### Matching a wanted ionisation energy within a set of films that contain strontium

The task is to find a crystal with an ionisation energy of 4.092 eV, within 0.100 eV. There are 10 films that contain strontium to choose from. We calculate them one by one with HSE06 in the unnamed code. The table shows the band gap for each candidate. These values come from earlier calculations.

```
candidate         crystal structure    film  band gap (eV)
Sr2ZnBiP(010)                P2_1/m   6.7 Å           1.16
Sr2ZnAsP(110)                Cmc2_1  16.3 Å           1.28
SrAlGaSe4(101)               P4/nbm   4.8 Å           3.27
Sr3Al2O6(101)                I4/mmm   3.7 Å           3.98
Ba2SrS3(100)                   Immm  11.0 Å           2.70
Sr2NF(001)                    Fd-3m   5.3 Å           1.36
SrB2C2(100)                  I4/mcm  10.8 Å           1.80
Sr2ScBiO6(11-20)                R-3   8.7 Å           2.76
SrCa4O5(010)                   C2/m   3.4 Å           3.35
SrW2O6(010)                    C2/m  13.2 Å           2.65
```

Among films that contain strontium, a larger band gap mostly goes with a higher ionisation energy. Earlier results show this. It guides our choice.

First we calculate Ba2SrS3(100). Its ionisation energy is 4.333 eV.

Too high. We need a smaller band gap, so we take SrW2O6(010) (2.65 eV). It gives 6.727 eV.

Against the rule of thumb, SrW2O6(010) takes us away from the target. The band gap is not the only factor. The search continues. As the value lies above the target, the search continued with Sr2ZnBiP(010), which has a smaller band gap of 1.16 eV and gives 4.058 eV.

The result is close enough to 4.092 eV, and the search stops here.